# Finding the pressure that gives MoC (P6_3/mmc) a target lattice parameter c

Target: a lattice parameter c of 11.2869 Å for MoC (P6_3/mmc), give or take 0.0050 Å. The setting to find is the pressure. Calculations are done with SCAN+rVV10 in VASP 6.6.1. The available settings are 0, 4, 8 and 12 GPa. There are no runs at any other setting.

Starting point: 12 GPa, which gives 11.2554 Å. The value so far is too low. Since pressure usually shortens the lattice parameters, the next setting to try is 8 GPa, on the side that this points to. It gives 11.2847 Å. That meets the target of 11.2869 Å within the tolerance, which ends the search.